We search for the share of Ti replaced by Zr that brings the volume per atom of TiCoSb (half-Heusler) to 16.99 Å³ within 0.09 Å³, using PET-OMat-S in UPET. The available runs cover 0, 25, 50, 75 and 100 % and no settings in between.

The first run, at 50 %, gives 18.03 Å³. That is too high, and one run does not show which way to go, so the second run uses 75 %. It gives 18.48 Å³. The direction is wrong. A run on the other side, at 0 %, yields 17.04 Å³. The result lies within the tolerance, which ends the search after three runs.

The table below gives the full sequence of runs, in the order in which we made them.

```
share replaced (%),volume per atom (Å³)
50,18.03
75,18.48
0,17.04
```